# Tuning the minimum direct gap of ZnO (wurtzite) by pressure

The aim is to find the pressure at which the minimum direct gap of ZnO (wurtzite) reaches 0.817 eV, within 0.005 eV. Calculations with PBEsol in Quantum ESPRESSO are used to answer this. Calculations are available only at 0, 4, 8 and 12 GPa, so the question can be answered only for these settings.

A first calculation is made at 0 GPa and gives 0.722 eV. Because the opening run at the extreme end of the range already produced a value below the target, the search could move in one direction only. At 8 GPa the result was 0.789 eV. From a straight line through the latest two points, the target is expected at about 11.3 GPa. The next run therefore uses 12 GPa, the closest available setting, and yields 0.818 eV. The result is close enough to the target value of 0.817 eV, so the search ends after three runs.